## Which strain along [110] under uniaxial stress gives the wanted density for TiCo4W (F-43m)

Question: at which strain along [110] under uniaxial stress does the density of TiCo4W (F-43m) come to 10.84 g/cm³, within 0.01 g/cm³? I answer it with PBE calculations in VASP 6.6.1. The available settings are -3, -2, -1 and 0 %, and nothing in between.

Starting point 0 %. Result: 10.71 g/cm³. I need to correct a value that is too low. Given that stretching a crystal usually lowers its density, the setting to try is −1 %. It yields 10.76 g/cm³. The last two points, joined by a straight line, put the target near −2.6 %. Closest available: −3 %. It gives 10.84 g/cm³. That is within the tolerance, so I stop here.